InSe (R3m): setting the lattice parameter a by adjusting the share of Se replaced by Pd

The question was at which share of Se replaced by Pd the lattice parameter a of InSe (R3m) reaches 4.0912 Å, to within 0.0020 Å. I've tried to answer it with rVV10 calculations in the unnamed plane-wave code. The calculations can only be run at 0, 7.14, 12.5 and 25 %.

To begin with I did a run at 25 % and got 4.0763 Å.
The opening run took the setting at one limit of the range and fell short. Every remaining candidate therefore lay on one side, and 12.5 % came next, giving 4.0826 Å.
Still short of the target, though heading the right way, so I pushed on to 7.14 % and got 4.0924 Å.
That falls within the tolerance, so no further runs were needed.